# Reaching a set mean nearest-neighbour distance in GaN (wurtzite) by adjusting the strain along [0001] under uniaxial stress

Which strain along [0001] under uniaxial stress brings the mean nearest-neighbour distance of GaN (wurtzite) to 1.9778 Å, give or take 0.0008 Å? The answer comes from PBE calculations in CP2K. At present, the runs are limited to -2, -1, 0, +1 and +2 %.

First, at 0 %: 1.9756 Å.

It is known that stretching a crystal usually moves its atoms apart. With the current value too low, the next setting is +1 %, and it gives 1.9776 Å.

This is within the tolerance, so the search ends here.